The question is which of 11 crystals of three elements has a band gap within 0.10 eV of 2.54 eV. RPBE calculations in SIESTA are done for one candidate at a time. The geometries were taken from earlier relaxations with PBEsol. Each candidate is listed below with its known mean atomic mass.

```
candidate  structure  mean atomic mass (u)
Li8SeO3        Pm-3m                    15
Li2MnO3         C2/m                    19
Ti2Si3Ge          C2                    42
GaInTe2         R-3m                   110
Al5SbP4          I-4                    38
TiSiC2          P3m1                    25
Ta3NbO10          Cm                    57
Ta2FeRu       P4/mmm                   130
AlGa2N3         P3m1                    35
Ti6GaAs        P-6m2                    54
Mg2ZnSn2        P2/c                    70
```

The choice was guided by earlier results for crystals of three elements, in which a higher mean atomic mass mostly comes with a smaller band gap. The search begins with Ta3NbO10, which gives 1.86 eV. The result is too low, so a crystal with a lower mean atomic mass is chosen next: AlGa2N3, with 35 u. It gives 2.59 eV. The result matches the target of 2.54 eV, so this is the crystal sought. The search took two runs.